This section asks what share of Y replaced by In brings the lattice parameter a of YN (rock salt) to 4.775 Å. A tolerance of 0.010 Å applies, and the calculations use PBEsol in VASP 6.6.1. The accessible settings are limited to 0, 25, 50, 75 and 100 %.

The search begins at 75 %, which yields 4.713 Å.

The target lies above this value. A second run at 50 % is needed to see which way the value moves. It returns 4.770 Å.

This meets the target of 4.775 Å within the tolerance. Two runs were needed in total.